The question is which of 12 films with (11-20) faces has a surface energy of 2.6 J/m², within 0.1 J/m². It is answered by calculating the surface energy of the candidates one by one, with PET-OMAD-S in UPET 0.3.1.

Before the search is started, the known values of mean nearest-neighbour distance for the candidates are listed, taken from earlier calculations.

| candidate | crystal structure | film | mean nearest-neighbour distance (Å) |
|---|---|---|---|
| AlInSbN(11-20) | R3m | 7.7 Å | 2.112 |
| Cs2GeCS(11-20) | P-6m2 | 3.6 Å | 2.718 |
| Al2PN(11-20) | P3m1 | 5.2 Å | 1.968 |
| Zn2SeS(11-20) | P3m1 | 7.9 Å | 2.302 |
| SiC(11-20) | R-3m | 9.2 Å | 1.688 |
| Y2C(11-20) | R-3m | 3.6 Å | 2.220 |
| Al4C3(11-20) | R-3m | 5.0 Å | 1.949 |
| Si3GeSnC3(11-20) | P3m1 | 3.4 Å | 1.884 |
| ZnSnN2(11-20) | P-6m2 | 7.4 Å | 2.049 |
| CuScO2(11-20) | P6_3/mmc | 8.1 Å | 1.867 |
| ZnHgTeSe(11-20) | R3m | 6.6 Å | 2.530 |
| AlGa2In2As5(11-20) | R3m | 8.3 Å | 2.495 |

From earlier results it is known that, for films with (11-20) faces, the surface energy is mostly lower when the mean nearest-neighbour distance is larger. This rule, which is limited to films with (11-20) faces, is followed here.

The first candidate is ZnSnN2(11-20), for which a surface energy of 1.0 J/m² is obtained. This result is too low, so a crystal with a smaller mean nearest-neighbour distance is chosen next: SiC(11-20), whose mean nearest-neighbour distance is 1.688 Å. It gives 2.6 J/m². With 2.6 J/m², the result for SiC(11-20) lies within the tolerance, so the search is finished.